Which of 11 crystals that contain lithium has a band gap of 2.1 eV, within 0.2 eV? The band gap is calculated for one candidate at a time. The calculations use HSE06@PBE in GPAW. Before these calculations, the structures were relaxed. The method for that step was PBE+D3(BJ). The mean atomic mass is already available for all candidates. The table gives it.

```
candidate         mean atomic mass (u)
LiAgAu2Br8 (P-1)                 95.67
LiInPCl (R3m)                    47.05
LiAsBr4 (C2/m)                   66.91
LiH2N (I-4)                       5.74
LiBiBr4 (C2/m)                   89.26
LiYNCl (R3m)                     36.33
LiH2N (P4_2/ncm)                  5.74
LiInI2Br2 (P2/m)                 89.23
Li3AlGa2S6 (C2)                  31.63
LiAlNCl (R3m)                    20.84
LiLuH2F2 (R3m)                   36.99
```

The choice is guided by earlier results. In crystals that contain lithium, the mean atomic mass and the band gap mostly move in opposite directions. A higher mean atomic mass points to a smaller band gap.

The first calculation is for LiAsBr4. It gives a band gap of 2.8 eV.

Too high. The next candidate needs a higher mean atomic mass. That is LiInI2Br2, at 89.23 u. Its result is 2.2 eV.

The search ends here. This crystal is the one sought.